Setting the volume per atom of TiTa3Si8 (C222) by variation of strain along [010] under uniaxial stress

The question addressed was at what strain along [010] under uniaxial stress the volume per atom of TiTa3Si8 (C222) would be 14.348 Å³, with a tolerance of 0.010 Å³. It was answered by a series of PBEsol calculations in VASP 6.6.1. Runs were possible only at the following settings: -2.4, -1.2, 0, +1.2 and +2.4 %.

The search began at 0 %, where the result was 14.195 Å³.

The current value was too low, and because stretching a crystal usually gives it more volume, the search turned to the side this implied. At +1.2 % the result was 14.266 Å³.

Drawing a straight line through the two most recent results gave an estimate of about +2.6 %. At +2.4 %, the nearest setting available, the value was 14.345 Å³.

This value satisfied the tolerance set for the target, and the search finished after three runs in total.